Search over the biaxial strain in the (0001) plane for a specified density in Ca2BrN (R-3m)

The aim here is to find the biaxial strain in the (0001) plane at which Ca2BrN (R-3m) has a density of 3.61 g/cm³, within 0.01 g/cm³, using PBEsol calculations in ABINIT. The permitted settings are fixed at 0, +0.75, +1.5 and +2.25 %, and no other values can be requested.

At +1.5 %, the initial run yields 3.58 g/cm³. Because stretching a crystal usually lowers its density and the current value is too low, the workflow selects 0 % as the next setting. It returns 3.65 g/cm³. The last two runs, joined by a straight line, point to about +0.86 %. Running at the nearest available setting, +0.75 %, gives 3.61 g/cm³. That is within the tolerance of the target value, and no further runs are needed.